Choosing the pressure for a target change in volume per atom in NiCu7Ag2Pt2 (Pmmm)

For NiCu7Ag2Pt2 (Pmmm), we search for the pressure that gives a change in volume per atom of -2.7 %, with a tolerance of 0.3 %. The calculations use MACE-MPA-0 in MACE. Runs can only be done at the following settings: 4, 8, 12 and 16 GPa.

Starting at 12 GPa, we obtain -6.8 %. Since the value is too low and one run gives no direction, we try 8 GPa next, which gives -4.9 %. The linear estimate from the last two runs is about 3.4 GPa. At 4 GPa, the nearest available setting, we get -2.6 %. We stop at 4 GPa, where the value of -2.6 % meets the target. In total we made three runs.